Target: a lattice parameter a of 7.7428 Å (within 0.0200 Å) for LaBr3 (P6_3/m). The pressure is varied and each setting is calculated with PET-MAD-S 1.6 in UPET. The entries for this crystal cover 0, 1, 2 and 3 GPa and no other settings.

First run: 3 GPa, giving 7.6862 Å. The value so far is too low. Since pressure usually shortens the lattice parameters, the next run uses 1 GPa, which gives 7.8715 Å. A straight line through the last two runs reaches the target at about 2.4 GPa. The nearest available setting, 2 GPa, gives 7.7734 Å. No available setting meets the target. The neighbouring settings 2 GPa and 3 GPa bracket 7.7428 Å, yet both results fall outside the tolerance. Setting 2 GPa comes closest with 7.7734 Å, and linear interpolation places the target near 2.4 GPa.